The aim is to find the pressure at which the lattice parameter a of Al3InN4 (Pm-3m) reaches 4.218 Å, within 0.002 Å. This is determined by calculations with PET-OMAD-S in UPET 0.3.1. Runs are restricted to the settings 0, 3, 6 and 9 GPa.

The first run, at 0 GPa, gives 4.250 Å. At this stage the result was too high. It is known that pressure usually shortens the lattice parameters. Accordingly, the search moved to 6 GPa, where the calculated value was 4.217 Å. This result lies within the tolerance, and the search ended.